Among 10 crystals that contain antimony, the aim is to find a crystal with an effective electron mass of 0.51 mₑ, within 0.04 mₑ. Each candidate is calculated in turn, using PBE in CP2K 2026.2. The table below lists the minimum direct gap of each candidate, as known from earlier calculations.

```
candidate,minimum direct gap (eV)
Cu2BiSbS4 (P2_1/m),0.74
AlB2Sb3 (Imm2),0.59
SiSbAsO7 (P6_3),2.15
TaAl2SbO8 (P2),2.51
Al2InSbAs2 (I-4m2),0.48
FeSbO3 (R3c),1.12
TaSi2SbO8 (I-4m2),1.14
Al3GaSb4 (P3m1),0.38
AgSbS2 (C2/c),1.35
ScSbTe3 (Cc),0.76
```

Earlier results for crystals that contain antimony indicate that a larger minimum direct gap mostly goes with a larger effective electron mass, and the workflow uses this to choose among the candidates.

Starting the search, Al3GaSb4 is calculated first and gives 0.05 mₑ.

With the last result too low, AlB2Sb3 is chosen next for its larger minimum direct gap of 0.59 eV. Its calculation gives 0.29 mₑ.

Following a straight line through the previous two results, the target should lie at a minimum direct gap near 0.78 eV. Of the crystals not yet calculated, ScSbTe3 (0.76 eV) is closest, giving 0.71 mₑ.

A linear estimate based on the last two results points to a minimum direct gap of about 0.68 eV, so Cu2BiSbS4, whose minimum direct gap of 0.74 eV is nearest among those left, is calculated next. It gives 0.47 mₑ.

Since the result lies within the tolerance around the target of 0.51 mₑ, this crystal is the one sought, and the search is complete.